At what biaxial strain in the (0001) plane does the effective electron mass of Mo2SeS3 (P3m1) come to 0.51 mₑ, within 0.01 mₑ? To answer this, we ran calculations with PBE+D3(BJ) in GPAW 26.7.0 at a sequence of settings. Our runs are restricted to -3, -1.5, 0 and +1.5 %, which means any answer must come from among these points.

A first run at 0 % yielded 0.57 mₑ.

The result lay too high. To learn which way to move, we ran a second calculation at -1.5 %, giving 0.51 mₑ. Since this is within the tolerance, the search was complete.